Pressure and the lattice parameter a of Pd (fcc)

We seek the pressure for which the calculated lattice parameter a of Pd (fcc) equals 3.9345 Å within 0.0020 Å. All runs use GFN1-xTB in tblite 0.8.0. Calculations are available only at the following settings: 0, 1.5, 3, 4.5 and 6 GPa.

We begin at 0 GPa, which yields 3.9845 Å.

The current value is too high, and pressure usually shortens the lattice parameters. Accordingly, 1.5 GPa is chosen next. It gives 3.9715 Å.

A straight line through the last two runs reaches the target at about 5.8 GPa. The nearest available setting is 6 GPa, which gives 3.9358 Å.

With 3.9358 Å at 6 GPa, the target of 3.9345 Å is met. In all, three runs were made.

The following table gives the runs in the sequence in which they were carried out.

| pressure (GPa) | a (Å) |
|---|---|
| 0 | 3.9845 |
| 1.5 | 3.9715 |
| 6 | 3.9358 |